We're looking through 8 crystals that contain aluminium for a Young's modulus of 155.22 GPa, with a tolerance of 5.00 GPa. The Young's modulus of each candidate is calculated with MACE-MPA-0 in MACE 0.3.16 as we go. Here is the mean nearest-neighbour distance for every candidate, taken from earlier calculations:

| candidate | mean nearest-neighbour distance (Å) |
|---|---|
| Sc2Al3InN6 (P3m1) | 1.9788 |
| AlGa (R-3m) | 2.8864 |
| HfAl2PbO6 (P4/mmm) | 2.0030 |
| Al2In4B2SbAs7 (Amm2) | 2.3821 |
| Al4Ni3 (Cm) | 2.4457 |
| Sc2Al4GaInO12 (P1) | 1.8388 |
| TaAlWC (R3m) | 2.3075 |
| Al2PN (Pmn2_1) | 2.0427 |

Here is what guides the choice: among crystals that contain aluminium, a larger mean nearest-neighbour distance mostly goes with a lower Young's modulus, going by earlier results. We start with AlGa, whose Young's modulus comes out as 45.86 GPa. The result lies below the target. The next candidate therefore has a smaller mean nearest-neighbour distance, namely Al2In4B2SbAs7 at 2.3821 Å, and gives 59.78 GPa. This undershoots. The search turns to HfAl2PbO6, whose mean nearest-neighbour distance is smaller at 2.0030 Å. The result is 255.59 GPa. A straight line through the last two results puts the target at a mean nearest-neighbour distance of about 2.1973 Å. Of the candidates left, TaAlWC is nearest, at 2.3075 Å, and gives 152.48 GPa. So the search is over, since this crystal is the one being looked for.